# Screening crystals that contain aluminium by density

Which of 11 crystals that contain aluminium has a density of 3.8 g/cm³, within 0.3 g/cm³? We calculate the density one candidate at a time with PBEsol in Quantum ESPRESSO.

Each candidate comes with a known mean atomic mass, listed below.

| candidate | mean atomic mass (u) |
|---|---|
| Al5GaP4N2 (Cm) | 29.7 |
| Al3B2N5 (R3m) | 17.3 |
| AlNi6Au (P4/mmm) | 72.0 |
| TiAlWSn3 (Cc) | 102.5 |
| TiAl (P-3m1) | 37.4 |
| AlIn6Sb7 (R3m) | 112.0 |
| Ti3AlO6 (R3) | 26.7 |
| AlCoNiCu (F-43m) | 52.0 |
| Al6Ni2CuPt3 (Cmmm) | 77.3 |
| Al3NiCuRu (P3m1) | 50.7 |
| Ti3Nb3Al2C4 (P3m1) | 43.7 |

The choice follows a trend from earlier results for crystals that contain aluminium: where the mean atomic mass is higher, the density is mostly higher. We start with Al5GaP4N2, which gives 3.0 g/cm³. To bring the value up, we take TiAl, a crystal with a higher mean atomic mass of 37.4 u. The result is 3.8 g/cm³. This crystal meets the criterion, and the search closes.